A hunt through films with (010) faces that contain tin for a target density of states near the Fermi level

The search is for one of 12 films with (010) faces that contain tin with a density of states near the Fermi level of 0.689 states/eV per atom, give or take 0.020 states/eV per atom. Each candidate is calculated in turn with PBE in the unnamed code. Previous calculations provide a starting point: the mean nearest-neighbour distance of each candidate, shown here.

| candidate | crystal structure | film | mean nearest-neighbour distance (Å) |
|---|---|---|---|
| NbSn2(010) | Fddd | 7.4 Å | 2.8390 |
| Si6Ge2SnC3(010) | Cm | 16.2 Å | 2.0430 |
| Si2Ge3Sn2C(010) | Cm | 9.7 Å | 2.2531 |
| CoAgSn2(010) | Pmn2_1 | 13.8 Å | 2.6578 |
| AuPdSn8(010) | – | 12 Å, Sn at the surface | 2.8132 |
| Ni4Si2GeSn(010) | – | 12 Å, Sn at the surface | 2.3218 |
| CuSn4(010) | Ccce | 12.1 Å | 2.7698 |
| InSn(010) | Cmme | 4.6 Å | 3.1636 |
| AuPtSn8(010) | – | 12 Å, Sn at the surface | 2.8158 |
| Na6ZnSn2(010) | C2/m | 8.2 Å | 2.9530 |
| PtSi2SnC2(010) | Imm2 | 4.8 Å | 1.9769 |
| CuAuSn2(010) | Imm2 | 16.0 Å | 2.6724 |

Earlier results for films with (010) faces that contain tin offer a useful guide: those with a larger mean nearest-neighbour distance mostly have a higher density of states near the Fermi level as well.

We start with InSn(010), which comes out at 0.762 states/eV per atom. The value lies above the target. A crystal with a smaller mean nearest-neighbour distance should help, so NbSn2(010) (2.8390 Å) is next, giving 0.707 states/eV per atom. That matches the target of 0.689 states/eV per atom, so this crystal is the one the search was after.